We are looking for a crystal among 8 crystals of space group P3m1 with a minimum optical phonon frequency of 88 cm⁻¹, give or take 3 cm⁻¹. Each candidate is calculated in turn with MACE-MPA-0 in MACE.

Here is the bulk modulus of each candidate, taken from earlier calculations.

```
candidate,bulk modulus (GPa)
Zr2Nb4C3N3,297.4
Si4Ge2SnC3,97.7
CoNiRu,228.1
InCu3Au3Sn5,69.3
TaNb3SiC3,258.4
Ga2BiAs,42.4
Hg4SeS3,45.4
ScAl2GaN4,162.0
```

To choose among the candidates, we lean on earlier results for crystals of space group P3m1. In those, a higher bulk modulus mostly came with a higher minimum optical phonon frequency.

We start with Ga2BiAs, which gives 39 cm⁻¹. That is too low. The next candidate, ScAl2GaN4, has a higher bulk modulus (162.0 GPa) and gives 90 cm⁻¹. The result falls inside the tolerance, so this crystal is the one we were after.